We looked for the biaxial strain in the (11-20) plane that brings the volume per atom of Co5Pd (P-6m2) to 11.906 Å³ (tolerance 0.030 Å³), calculating with MEAM in LAMMPS. Only -2.4, -1.2, 0, +1.2 and +2.4 % can be used as settings for the runs.

The first run, at 0 %, gives 11.803 Å³. The current value is too low. As stretching a crystal usually gives it more volume, +1.2 % is the sensible next step, and it gives 11.964 Å³. No setting meets the tolerance. The target of 11.906 Å³ lies between the results for the neighbouring settings 0 % and +1.2 %, but neither is close enough. The closer is +1.2 %, at 11.964 Å³. A straight line between the two results reaches the target at about +0.8 %.